We have 12 crystals of space group R3m and want one whose maximum zone-centre phonon frequency without LO shift is 329 cm⁻¹, give or take 20 cm⁻¹. The maximum zone-centre phonon frequency without LO shift is calculated with UPET at the PET-OMat-S level, one crystal at a time. Here is the mean nearest-neighbour distance of each candidate, as found in earlier calculations.

<table>
<tr><th>candidate</th><th>mean nearest-neighbour distance (Å)</th></tr>
<tr><td>Cd2TeS</td><td>2.647</td></tr>
<tr><td>GaIn3N4</td><td>2.099</td></tr>
<tr><td>Ga5Sb2P3</td><td>2.441</td></tr>
<tr><td>Si7GeC8</td><td>1.899</td></tr>
<tr><td>Al4SbAsP2</td><td>2.437</td></tr>
<tr><td>CoCu2Pt2</td><td>2.603</td></tr>
<tr><td>MgIrAs2</td><td>2.425</td></tr>
<tr><td>AlCoCu2</td><td>2.506</td></tr>
<tr><td>AlCo8Mo3</td><td>2.454</td></tr>
<tr><td>MnCuTeSe</td><td>2.668</td></tr>
<tr><td>LaCrFeO4</td><td>2.058</td></tr>
<tr><td>SnPbTeS</td><td>3.023</td></tr>
</table>

For crystals of space group R3m, earlier results suggest that the maximum zone-centre phonon frequency without LO shift is mostly lower where the mean nearest-neighbour distance is larger. This is our guide in choosing the next candidate.

We begin with MnCuTeSe, which gives a maximum zone-centre phonon frequency without LO shift of 204 cm⁻¹.

We are below the target, so we go to AlCoCu2, whose mean nearest-neighbour distance is smaller at 2.506 Å. This gives 326 cm⁻¹.

This is within the tolerance, so this crystal is the one we were looking for.